The question here is which of 14 crystals of space group R-3m has a density of 2.456 g/cm³ to within 0.300 g/cm³. We calculate the density candidate by candidate with WC, using SIESTA. The mean atomic mass of each candidate is already available, as the following table shows.

```
candidate  mean atomic mass (u)
GaN                       41.87
Bi                       208.98
Sr3Bi2O8                  62.22
RbLaO2                    64.09
TiMo                      71.91
NaAuBr2                   94.94
Na4LiF5                   19.39
NiCu2Ag                   73.41
K2BrCl                    48.39
Au2O3F                    76.82
Ta2Al3Co                  83.63
InP3                      51.94
CoNiSi4                   38.33
MgGa2Sb2                  81.45
```

Earlier work on crystals of space group R-3m shows that their mean atomic mass and density mostly rise together: a higher mean atomic mass tends to mean a higher density. This informs our choice.

Calculating NiCu2Ag first, we find a density of 9.729 g/cm³.

To bring the result down, we pick a crystal with a lower mean atomic mass, namely CoNiSi4 (38.33 u), and obtain 4.965 g/cm³.

From a linear estimate based on the last two results, the target corresponds to a mean atomic mass near 19.85 u. The closest remaining candidate is Na4LiF5 (19.39 u), which yields 2.738 g/cm³.

The result falls within the tolerance, so this is the crystal the search was after.